**A hunt through crystals that contain indium for a given longitudinal speed of sound**

Which of 13 crystals that contain indium has a longitudinal speed of sound of 5.4 km/s, within 0.2 km/s? We calculate the longitudinal speed of sound for one candidate at a time, with PBE in the unnamed plane-wave code.

For each candidate, the mean nearest-neighbour distance comes from earlier calculations. They are listed here.

```
candidate             mean nearest-neighbour distance (Å)
Ga3InP4 (P3m1)                                       2.41
In2Te5 (I4/m)                                        2.89
AlInBiAs (R3m)                                       2.61
GaInAsP (I2_12_12_1)                                 2.47
Ga3In2N5 (C2)                                        2.01
InAu7O4 (C2/m)                                       2.09
KIn2AgSe4 (I-4)                                      2.71
ScAlIn2N4 (Cm)                                       2.02
GaInO3 (C2/m)                                        1.92
Ga2In2AsP3 (Cmm2)                                    2.47
InN (zinc blende)                                    2.19
Al2GaInO6 (R3)                                       1.93
AlInSbP (R3m)                                        2.51
```

Earlier results for crystals that contain indium show a pattern. Those with a larger mean nearest-neighbour distance mostly have a lower longitudinal speed of sound. This guides the choice of the next candidate.

Al2GaInO6 comes first. It gives 7.5 km/s. The result is above the target. We turn to a crystal with a larger mean nearest-neighbour distance: GaInAsP, at 2.47 Å. Its result is 4.7 km/s. Draw a straight line through the last two points. It reaches the target at a mean nearest-neighbour distance of roughly 2.33 Å. Ga3InP4, at 2.41 Å, is the closest match left. It gives 5.5 km/s. That matches the target of 5.4 km/s. The search ends here, after three runs.